Minimum direct gap across crystals that contain gallium: finding a suitable candidate

We look among 10 crystals that contain gallium for one with a minimum direct gap of 0.847 eV, to within 0.030 eV. Each candidate is calculated separately with rev-vdW-DF2 in VASP 6.6.1. Keep in mind that the geometries come from an earlier relaxation with PBE+D3(BJ). Each candidate's mean atomic mass is known beforehand and appears in the table below.

| candidate | structure | mean atomic mass (u) |
|---|---|---|
| GaIn3S4 | Cm | 67.80 |
| GaS | P6_3mc | 50.89 |
| GaS | R-3m | 50.89 |
| GaS | P6_3/mmc | 50.89 |
| GaSe | P6_3mc | 74.35 |
| Ga2TeSe | P-3m1 | 86.50 |
| Ga5InTe6 | Cm | 102.42 |
| GaInS2 | R3m | 62.17 |
| TaGaAs2Br2 | Pm | 93.39 |
| Ga3InS4 | P3m1 | 56.53 |

In earlier results for crystals that contain gallium, candidates with a higher mean atomic mass mostly showed a smaller minimum direct gap. That trend guides the selection here.

Run 1: GaS (R-3m), giving 1.325 eV. Too high. We move to a crystal with a higher mean atomic mass, namely GaIn3S4 (67.80 u), which gives 0.709 eV. The last two results, joined by a straight line, indicate a mean atomic mass of about 64.01 u. The next candidate is therefore GaInS2, whose mean atomic mass of 62.17 u is closest, and the calculation gives 0.849 eV. That meets the requirement, and this crystal is the one the search was after. The search took three runs.